### Finding a target substitution energy among indium-doped crystals

The question is which of these 15 indium-doped crystals has a substitution energy of -1.17 eV, within 0.08 eV. The substitution energy is calculated with PET-OMat-S in UPET, one candidate at a time.

Earlier calculations already provide the change in volume per atom of all candidates:

```
candidate,crystal structure,defect,change in volume (%)
Sr2HfSnO6,I4/m,"In-doped, cell of 40 atoms",0.8
SrSnB2O6,R-3,"In-doped, cell of 40 atoms",1.3
Mg2HfSiAs4,I-4,"In-doped, cell of 32 atoms",2.1
AlGaBAs3,P3m1,"In-doped, cell of 54 atoms",1.0
LaAu2Si2,I4/mmm,"In-doped, −1% biaxial strain in the (001) plane, cell of 25 atoms",1.7
SrAl4,I4/mmm,"In-doped, cell of 25 atoms",1.5
LaAl2Ge2,P-3m1,"In-doped, cell of 30 atoms",1.7
Ge3Sn2,Cm,"In-doped, cell of 30 atoms",1.3
CdO,zinc blende,"In-doped, cell of 32 atoms",-0.1
Ge3SnTe3Se,Pm,"In-doped, cell of 32 atoms",-0.6
GaAl3N4,P3m1,"In-doped, cell of 32 atoms",2.2
Cu2GeO4,I4_1/amd,"In-doped, cell of 28 atoms",2.9
MgFeB4,P6/mmm,"In-doped, cell of 24 atoms",2.4
Si7Ge,R3m,"In-doped, cell of 32 atoms",1.9
KAgGeF6,F-43m,"In-doped, cell of 36 atoms",2.1
```

For indium-doped crystals, earlier results link a larger change in volume per atom to a higher substitution energy in most cases. This is used to pick the next candidate.

Starting with In-doped GaAl3N4, the calculated substitution energy is 1.84 eV.

To bring the value down, the next candidate has a smaller change in volume per atom: In-doped CdO (-0.1 %). The result is -1.16 eV.

That result is within the tolerance of the target, so this is the crystal the search was after.